Runs in VASP 6.6.1 with PBEsol are used to find the strain along [110] under uniaxial stress at which the maximum zone-centre phonon frequency without LO shift of TiO2 (I4_1/amd) comes to 612.6 cm⁻¹, to within 1.0 cm⁻¹. The available settings are -2, -1, 0, +1 and +2 %, and no others.

A first run is made at 0 %. It gives 621.2 cm⁻¹.

Too high. The direction is not yet known, so a second run is made at +2 %. It gives 613.0 cm⁻¹.

That meets the target: at +2 % the value is 613.0 cm⁻¹, against 612.6 cm⁻¹, after two runs.